## BeSnAs2 (I-42d): thickness of a film with (110) faces required for a target minimum direct gap

We seek the thickness of a film with (110) faces at which the minimum direct gap of BeSnAs2 (I-42d) reaches 0.671 eV within 0.020 eV, using calculations with PBEsol+D3(BJ) in VASP. All crystal structures were relaxed beforehand with r2SCAN. Computations were restricted to 4, 7.9, 11.9 and 15.8 Å.

The first run, at 4 Å, gives 1.198 eV. With the first run at an end of the range and its value too high, the remaining candidates all lie on one side. 7.9 Å comes next and yields 0.914 eV.

The result moved toward the target without reaching it, so we continue to 11.9 Å, which gives 0.741 eV. Right direction, but not far enough. The next run, at 15.8 Å, gives 0.683 eV. The result matches the target of 0.671 eV within tolerance, and no further runs are needed.

For reference, the complete sequence of runs is tabulated below.

| thickness (Å) | minimum direct gap (eV) |
|---|---|
| 4 | 1.198 |
| 7.9 | 0.914 |
| 11.9 | 0.741 |
| 15.8 | 0.683 |